### Determination of the biaxial strain in the (001) plane at which YSe (rock salt) attains a specified Fermi velocity

At which biaxial strain in the (001) plane does the Fermi velocity of YSe (rock salt) come to 8.63 ×10⁵ m/s, to within 0.02 ×10⁵ m/s? This is answered here by PBEsol calculations using VASP 6.6.1. The available settings are restricted to -3, -2, -1 and 0 %.

A first calculation is made at 0 %, with the result 8.50 ×10⁵ m/s. At the outermost setting used in the first run, the value came out too low, which leaves only the settings on one side. Of these, −2 % is taken next and gives 8.73 ×10⁵ m/s. On a straight line through the last two results the target lies near −1.1 %. This is approximated by −1 %, which gives 8.62 ×10⁵ m/s. Agreement with the target within the tolerance is reached, and the search is closed, three runs having been made.